Which of 14 crystals of space group Pm-3n has a minimum optical phonon frequency of 125.48 cm⁻¹, within 3.00 cm⁻¹? Candidates are calculated one at a time with PET-OMAD-S in UPET. The table below collects the bulk modulus of each candidate, known from previous calculations.

| candidate | bulk modulus (GPa) |
|---|---|
| Zr3Sn | 95.2 |
| Mo3Si | 247.8 |
| Al3Pt | 125.3 |
| W3Si | 270.3 |
| Nb3Rh | 182.8 |
| Cr3Si | 244.4 |
| AlMo3 | 227.3 |
| Nb3Os | 209.0 |
| Mo3Ge | 233.5 |
| V3Sb | 177.3 |
| V3Ir | 235.2 |
| V3Au | 195.3 |
| Ta3Sb | 187.8 |
| Nb3Sb | 165.9 |

Earlier results for crystals of space group Pm-3n show that those with a higher bulk modulus mostly have a higher minimum optical phonon frequency. This guides the choice among the candidates.

For Nb3Rh, the first candidate, the calculated minimum optical phonon frequency is 107.36 cm⁻¹. Since this falls short, a candidate with a higher bulk modulus is chosen: Nb3Os (209.0 GPa), which returns 123.62 cm⁻¹. That matches the target within tolerance, and the search ends with this crystal.